**NbN (WC type): solving for the pressure at a wanted basal-plane product of resistivity and mean free path**

For NbN (WC type), I searched for the pressure that gives a basal-plane product of resistivity and mean free path of 50.27 ×10⁻¹⁶ Ω m² within 0.10 ×10⁻¹⁶ Ω m², using PBEsol in the unnamed code. The setting can only take the values 0, 1.5, 3 and 4.5 GPa.

A first run at 0 GPa yields 50.99 ×10⁻¹⁶ Ω m².

Result of the first run is too high, and it was taken at the outermost setting. The search therefore continues on the only side left, with 3 GPa, giving 49.59 ×10⁻¹⁶ Ω m².

A straight line through the last two runs hits the target at about 1.5 GPa. The nearest available setting is 1.5 GPa, which gives 50.22 ×10⁻¹⁶ Ω m².

That is within the tolerance of the target, so the search stops here after three runs.